We search 11 films with (11-20) faces that contain sulfur for one with an ionisation energy of 5.018 eV within 0.060 eV, calculating ionisation energy with HSE06 in VASP for one candidate at a time. All structures had been relaxed with PBEsol prior to these calculations. For each candidate, the band gap is available from earlier calculations and is given in the table below.

```
candidate	crystal structure	film	band gap (eV)
Zn3SeS2(11-20)	P3m1	7.7 Å	3.5
Zn2TeS(11-20)	P3m1	8.1 Å	3.0
MgSnCS(11-20)	R3m	3.8 Å	1.6
CdHgS2(11-20)	P3m1	4.2 Å	2.8
Mg4TeSeS2(11-20)	P3m1	8.4 Å	3.4
ScAgS2(11-20)	R3m	7.4 Å	2.8
CdHgTeS(11-20)	P3m1	4.4 Å	2.7
Pb3SeS2(11-20)	P-3m1	4.2 Å	2.3
Zn3CdHgS5(11-20)	R3m	7.8 Å	2.7
MgZn2S3(11-20)	P3m1	5.8 Å	3.8
Sc2CS(11-20)	P3m1	5.6 Å	1.7
```

The selection is guided by earlier results for films with (11-20) faces that contain sulfur: in these, band gap and ionisation energy mostly increase together. For Zn3CdHgS5(11-20), the first candidate, the calculated ionisation energy is 6.606 eV. The next candidate, Sc2CS(11-20), has a smaller band gap of 1.7 eV, chosen because the last result was too high. Its result is 3.761 eV. The last two points, taken as linear, give a band gap of about 2.1 eV for the target. The nearest remaining candidate, Pb3SeS2(11-20) with 2.3 eV, gives 5.234 eV. The search ends without a match. Based on the results so far and the rule guiding the search, the sought crystal should have a band gap between 1.7 eV and 2.3 eV, but none of the untried candidates falls in this range. The closest result is that of Pb3SeS2(11-20), with 5.234 eV.